Search over share of Hf replaced by Ti for a target volume per atom of La2Hf2O7 (Fd-3m)

The share of Hf replaced by Ti giving a volume per atom of 12.986 Å³ ± 0.060 Å³ for La2Hf2O7 (Fd-3m) is sought. Runs are made with PBEsol in VASP. No settings other than 0, 25, 50, 75 and 100 % can be run.

At 0 %, 13.866 Å³ is obtained. With the first value too high and the first setting already at the edge of the range, all remaining candidates lie on one side. The run at 25 % followed, giving 13.564 Å³. The linear estimate is about 73 %. Nearest setting: 75 %. Result: 12.962 Å³. Result accepted: 75 % gives 12.962 Å³, after three runs in all.